My goal was a density of 6.213 g/cm³ for HfTiSiSnO8 (I-4m2), within 0.020 g/cm³, by adjusting the pressure. I did the calculations in the unnamed plane-wave code at the r2SCAN level. I can't choose the setting freely. The runs can be done at 0, 4, 8, 12 and 16 GPa and at no other values.

My first run, at 12 GPa, gave 6.411 g/cm³. The last result was too high, and since pressure raises the density, 4 GPa was the sensible next setting. That run gave 6.211 g/cm³. Close enough to the target, so I stopped here.